## CoF2 (P4_2/mnm): finding the biaxial strain in the (001) plane that gives a chosen density

This section determines the biaxial strain in the (001) plane at which CoF2 (P4_2/mnm) attains a density of 4.682 g/cm³, with a tolerance of 0.009 g/cm³. All runs use PBEsol+U in SIESTA. Runs are possible at -3.6, -2.4, -1.2 and 0 % and at no other setting.

A first calculation at 0 % gives 4.614 g/cm³.

The current value is too low. Since stretching a crystal usually lowers its density, the setting should move accordingly. The next run uses -1.2 %. Its value is 4.677 g/cm³.

The result falls within the tolerance around the target. The search is complete after two runs.